SiO2 (P3_121): adjusting biaxial strain in the (0001) plane to reach a chosen density

At which biaxial strain in the (0001) plane does the density of SiO2 (P3_121) come to 2.576 g/cm³, within 0.005 g/cm³? We answer this with PBEsol runs in VASP 6.6.1. The only settings we can calculate are 0, +0.75, +1.5 and +2.25 %.

We start at +2.25 % and get 2.473 g/cm³. The current value is too low. Because stretching a crystal usually lowers its density, the search continues with +0.75 % and gets 2.542 g/cm³. Drawing a straight line through the last two points puts the target near +0.01 %. At 0 %, the nearest option, we obtain 2.578 g/cm³. This is within the tolerance, so the search stops here.